This section records a search for the thickness of a film with (110) faces that brings the mean nearest-neighbour distance of Nb (bcc) to 2.820 Å, with a tolerance of 0.006 Å. All runs use SevenNet-l3i5 in SevenNet. Calculations are available only at the following settings: 4.6, 9.2, 13.9 and 18.5 Å.

A first calculation at 9.2 Å gives 2.754 Å. That falls short of the target, but one point alone does not indicate which way to go. A second run at 18.5 Å gives 2.818 Å. The result agrees with the target of 2.820 Å within the tolerance, so the search stops here.